Goal for Pd2Si (P-62m): find the biaxial strain in the (0001) plane that gives a density of 9.517 g/cm³, to within 0.006 g/cm³. Runs are done in the unnamed code at the r2SCAN level. We can set up runs at -3, -2, -1 and 0 % and at no other setting.

Run 1, at 0 %, yields 9.454 g/cm³. So far the value is too low. Known from physics: stretching a crystal usually lowers its density. Next run uses −1 % and gives 9.498 g/cm³. The step helped but fell short. Next is −3 %, with 9.573 g/cm³. Results at −3 % and −1 % lie on either side of the target. Next, −2 %: 9.516 g/cm³. Target reached, and the search ends after four runs. Interpolation between the runs puts exactly 9.517 g/cm³ at about −2.02 %.